Computational search for a given Debye temperature in crystals that contain niobium

From a set of 10 crystals that contain niobium, a crystal with a Debye temperature of 501.80 K, within 10.00 K, is to be found by successive PET-MAD-S 1.6 calculations with UPET.

The volume per atom of each candidate, as known from earlier calculations, is listed in the following table.

```
candidate          volume per atom (Å³)
NbAl2 (P6/mmm)                    16.06
ZrHfNbN3 (Imm2)                   11.56
HfNb2Mo3N6 (P3m1)                 10.60
Ta2Nb3C2N3 (Amm2)                 11.13
TaNbGe2 (P4/mmm)                  17.81
Nb2V2CN3 (P3m1)                    9.87
TiNbSi4 (F222)                    14.21
TiNbSi4 (P2_1/m)                  14.41
NbVC2 (P4/mmm)                    10.30
Ta2Nb2MoC5 (R-3m)                 11.05
```

For crystals that contain niobium, it is known from earlier results that the Debye temperature is mostly lower where the volume per atom is larger. This relation is applied when candidates are chosen.

The search begins with HfNb2Mo3N6, for which a Debye temperature of 659.51 K is calculated. As the result is too high, TiNbSi4 (F222) is calculated next, its volume per atom of 14.21 Å³ being larger. It yields 683.16 K. The value obtained for TiNbSi4 (F222) does not follow the expected trend, suggesting that factors other than volume per atom play a role. Further candidates are calculated. As the result is too high, TaNbGe2 is calculated next, its volume per atom of 17.81 Å³ being larger. It yields 297.76 K. Linear estimation based on the last two results indicates a volume per atom of roughly 15.90 Å³. The candidate nearest to this, NbAl2 at 16.06 Å³, results in 501.91 K. This crystal is therefore the one sought, and the search was ended after four runs.